We look for an elastic constant C44 of 42 GPa, within 3 GPa, among 12 crystals that contain strontium. Each candidate gets its own PBEsol calculation in the unnamed plane-wave code.

Below are the candidates with their formation energy, taken from earlier calculations.

| candidate | structure | formation energy (eV/atom) |
|---|---|---|
| Sr2ScNbO6 | P4/mmm | −3.1520 |
| Sr3TaGa3Si2O14 | P321 | −2.7407 |
| Sr2VReS6 | Fm-3m | −1.0333 |
| SrMg2Si2 | P-3m1 | −0.0670 |
| SrGe4 | I4/mmm | −0.2422 |
| Sr2ZrTiO6 | P4/mmm | −3.2734 |
| SrMnTeO6 | P312 | −1.8918 |
| SrAl2 | cubic Laves | −0.2797 |
| SrCdSnH2 | P3m1 | −0.3425 |
| Sr2NbAlO6 | P4/mmm | −3.0482 |
| BaSrHfTiO6 | P4_2/mmc | −3.3050 |
| Sr2AlO4 | I4/mmm | −2.7470 |

The choice is guided by earlier results. For crystals that contain strontium, a higher formation energy mostly means a lower elastic constant C44.

The search begins with BaSrHfTiO6. The result is 101 GPa. This is too high. The next candidate should have a higher formation energy. SrCdSnH2, at −0.3425 eV/atom, gives 30 GPa. Drawing a straight line through the last two points gives a formation energy near −0.8432 eV/atom. Sr2VReS6, at −1.0333 eV/atom, is the nearest remaining choice. It yields 33 GPa. The last two results, joined by a straight line, suggest a formation energy of about −3.1057 eV/atom. Next is Sr2ScNbO6, whose formation energy of −3.1520 eV/atom comes nearest. It gives 65 GPa. A straight line through the last two results puts the target at a formation energy of about −1.6292 eV/atom. Of the remaining candidates, SrMnTeO6 comes nearest, at −1.8918 eV/atom. It gives 43 GPa. This crystal is the one we were looking for. The search ends after five runs.